## Biaxial strain in the (001) plane as a route to a target strain normal to the plane in TaAlO4 (Pbcn)

This search looks for the biaxial strain in the (001) plane at which the strain normal to the plane of TaAlO4 (Pbcn) equals -0.92 %, to within 0.09 %. All runs are done with PBEsol in VASP. The available settings are -1, -0.5, +0.5 and +1 %, and no others can be run.

A first run at -0.5 % gives 0.43 %.

So far the result is too high. It is known that a crystal that is stretched in a plane usually gets thinner across it. This points to +1 % as the next setting, which gives -0.86 %. This is within the tolerance, and the search ends after two runs.